# Biaxial strain in the (001) plane and the volume per atom of ZrTi3O8 (C2/m)

Goal: find the biaxial strain in the (001) plane at which the volume per atom of ZrTi3O8 (C2/m) reaches 11.085 Å³, within 0.020 Å³. Calculations with PET-MAD-S 1.6 in UPET are used to answer this. Of all possible settings, only -2, -1, 0, +1 and +2 % can be used in a run.

Run 1, at 0 %, comes out at 10.996 Å³. Because stretching a crystal usually gives it more volume, a value that is too low means stepping toward +1 %. Result: 11.079 Å³. That is within tolerance, so the search stops here.